Suppose we need the density of BN (P6_3/mmc) to be 2.574 g/cm³, within 0.010 g/cm³. Calculations with rev-vdW-DF2 in VASP tell us which pressure achieves this. Calculations are available only at the following settings: 0, 1.5, 3 and 6 GPa.

At 0 GPa, the first run gives 2.307 g/cm³. The value so far is too low. Since pressure raises the density, the next setting to try is 3 GPa, which gives 2.463 g/cm³.

A linear estimate from the last two points puts the target near 5.1 GPa, so we run at 6 GPa, the closest setting, and obtain 2.569 g/cm³. This is within the tolerance, so the search ends here after three runs.